This search looked among 15 crystals of space group Imm2 for one with a minimum direct gap of 3.7 eV, within 0.1 eV. Candidates were calculated one after another using LAK in VASP. The structures used here had first been relaxed with r2SCAN.

The following table lists the mean atomic mass of each candidate, which was known before any calculation.

```
candidate,mean atomic mass (u)
Al5As4P,46.56
La2Sc2Ga2InN7,51.43
AlGa2Sb2As,80.81
MgSc2PbO6,41.74
Sc2GeTe3Se,89.19
Al3In2As4P,64.12
Ba3In2Se3O3,84.23
P3N5,20.37
Hf2Al3C2N3,50.40
In5As4P,90.48
BaSrSn2S6,65.47
Mg7SeS6,31.53
MgSc2HfO6,38.87
Mg2CdWO6,44.09
Ga5As4P,67.93
```

Earlier results for crystals of space group Imm2 showed that those with a higher mean atomic mass mostly had a smaller minimum direct gap. This guided the choice of candidates. The first candidate was La2Sc2Ga2InN7, with a minimum direct gap of 1.0 eV. The value fell short of the target, so the search moved to a lower mean atomic mass, taking P3N5 (20.37 u). It gave 4.2 eV. A linear estimate from the last two results placed the target near a mean atomic mass of 25.22 u. The closest remaining candidate was Mg7SeS6, at 31.53 u, which gave 4.0 eV. From the last two results, a straight line pointed to a mean atomic mass of about 48.27 u. The remaining crystal closest to this was Al5As4P, with 46.56 u. Its result was 2.1 eV. The straight line through the two latest results met the target at a mean atomic mass of about 33.90 u, and MgSc2HfO6, at 38.87 u, was the nearest candidate left. It gave 3.7 eV. The search ended here, since this crystal was the one being looked for.